**Biaxial strain in the (001) plane needed for a chosen volume per atom in LaSb (rock salt)**

We looked for the biaxial strain in the (001) plane at which the volume per atom of LaSb (rock salt) comes to 34.05 Å³, allowing a tolerance of 0.10 Å³. Each run used PBEsol in GPAW 26.7.0. Calculations are available only at the following settings: -2, -1, 0, +1 and +2 %.

The first run, at 0 %, gives 33.52 Å³. The value so far is too low. Since stretching a crystal usually gives it more volume, the next setting to try is +2 %, which gives 34.73 Å³. A straight-line estimate through the last two runs lands at about +0.9 %. Since +1 % is the nearest available setting, that was run next, giving 34.12 Å³. The search is finished: the result lies within the tolerance, reached in three runs.